The question is which of 9 crystals of space group P-3m1 has a volume per atom of 14.16 Å³, within 0.40 Å³. We calculate the volume per atom one candidate at a time with PBE in VASP. The mean atomic mass of each candidate is already known and is listed below.

```
candidate    mean atomic mass (u)
Al2GaSb3                       81
BaSrIn4Bi4                    152
MnCdSe2                        81
Ga3Ni2                         65
PdIr                          149
ScInF6                         34
Ti3Nb3Al2C4                    44
ZnPb2S3                        96
AuPtSn2                       157
```

For crystals of space group P-3m1, earlier results point to a trend: the mean atomic mass and the volume per atom mostly rise together. So a higher mean atomic mass suggests a larger volume per atom, and we pick accordingly. Starting with ScInF6, we get a volume per atom of 12.93 Å³. We fell short, so the next pick has a higher mean atomic mass. That is Ti3Nb3Al2C4, with 44 u, giving 13.17 Å³. That is too low, so we move to a crystal with a higher mean atomic mass: Ga3Ni2, at 65 u. It gives 14.16 Å³. This is the crystal we were looking for, so the search stops after three runs.